Screening point defects in crystals that contain gallium by their change in volume per atom

The goal is a change in volume per atom of −1.7 %, within 0.2 %, found among 8 point defects in crystals that contain gallium. The change in volume per atom of each candidate is calculated in turn with PBEsol in GPAW.

Earlier calculations give the distance to the site's neighbours for each candidate:

```
candidate	crystal structure	defect	mean distance to neighbours (Å)
Al4Ga4SbAs7	Pm	Sn-doped, cell of 32 atoms	2.6419
AlGaAu	R-3m	Cu-doped, cell of 24 atoms	2.5115
MnGa	P4/mmm	12.5% Mo, +1.5% biaxial strain in the (001) plane	2.6947
YGa2	P6/mmm	Li-doped, cell of 24 atoms	2.4528
LiGaTe2	I-42d	Al-doped, cell of 40 atoms	2.6198
GaIn2SbAs2	P3m1	25% Sn	2.6625
GaIn3SbAs3	Pmm2	16.7% Te, +1% biaxial strain in the (001) plane	2.8117
Li2Ga	Cmcm	Ge-doped, cell of 36 atoms	2.8716
```

Among point defects in crystals that contain gallium, a larger distance to the site's neighbours has mostly gone with a larger change in volume per atom in earlier results. That guides the choice here.

First up is GaIn3SbAs3 with 16.7% Te, with a change in volume per atom of 3.0 %. That is above the target. A crystal with a smaller distance to the site's neighbours should help, so Cu-doped AlGaAu (2.5115 Å) is next, giving −1.7 %. That matches −1.7 % within the tolerance, so this is our crystal.